Searching crystals of three elements for a target density

Which of 14 crystals of three elements has a density of 5.4 g/cm³, to within 0.3 g/cm³? Calculations with PBE in the unnamed plane-wave code, one candidate at a time, answer this.

The table below gives the mean atomic mass of each candidate, which is already known.

| candidate | structure | mean atomic mass (u) |
|---|---|---|
| LuPd2O2 | I4/mmm | 83.96 |
| BeCdS4 | P4/m | 41.61 |
| ZnSiP2 | chalcopyrite | 38.85 |
| In4Bi3P | I-42m | 139.65 |
| Ga2Sn2O3 | P4mm | 60.69 |
| KTe2C4 | P6/mmm | 48.91 |
| TaRhN2 | P4/mmm | 77.97 |
| Ga2SiS | P-4m2 | 49.90 |
| Lu3Pb3As2 | P6/mmm | 162.04 |
| AlBiO4 | P-43m | 49.99 |
| LaYN2 | P6mm | 63.96 |
| HfNb2O5 | Cmcm | 55.54 |
| BaMg3H4 | P3m1 | 26.78 |
| SiGeO4 | P6_3mc | 27.45 |

The choice is guided by earlier results for crystals of three elements, in which candidates with a higher mean atomic mass mostly have a higher density.

Starting with SiGeO4, the result is 2.4 g/cm³. This is below the target, so we move to a crystal with a higher mean atomic mass, namely LaYN2 (63.96 u), which gives 5.4 g/cm³. This is the crystal we were looking for, so the search ends here.